Finding the thickness of a film with (111) faces that gives Ru (fcc) a chosen mean nearest-neighbour distance

Calculations with MACE-MPA-0 in MACE seek the thickness of a film with (111) faces at which the mean nearest-neighbour distance of Ru (fcc) equals 2.5779 Å, within 0.0030 Å. Calculations are available only at 4.4, 8.8, 13.2 and 17.6 Å.

A first calculation at 8.8 Å yields 2.6089 Å. This is too high. One run does not show which way to go. A second run is made at 17.6 Å. It gives 2.6488 Å. The step went the wrong way. At 4.4 Å, on the other side, the value is 2.5797 Å. This is within the tolerance, and the search ended.